Screening crystals that contain tellurium for a target bulk modulus

Among 10 crystals that contain tellurium, we look for a bulk modulus of 46.53 GPa, within 1.00 GPa, and run MACE-MPA-0 in MACE on one candidate at a time.

Previous calculations supply the volume per atom for each candidate, listed here.

```
candidate,volume per atom (Å³)
PbTe (rock salt),35.372
KTe2O6 (Fd-3m),16.082
Zn5TeSe2S2 (Imm2),23.367
Ge3SnTe2Se2 (C2/m),25.965
GaInTeSe (C2),31.201
Zn2NiTe3 (Imm2),27.677
Mg5Cd2Hg3TeSeS8 (Pm),26.389
InTlTe2 (I4/mcm),35.032
Cd3PbTe4 (Pm-3m),30.632
MgPbTeSe (R3m),28.258
```

Earlier work on crystals that contain tellurium shows the bulk modulus mostly falling as the volume per atom rises, so candidates with a larger volume per atom are expected to have a lower bulk modulus.

1. For InTlTe2, the first candidate, we obtain a bulk modulus of 20.99 GPa.
2. Too low. The next candidate, Zn2NiTe3, has a smaller volume per atom (27.677 Å³) and yields 47.18 GPa.

This crystal meets 46.53 GPa, and the search concludes.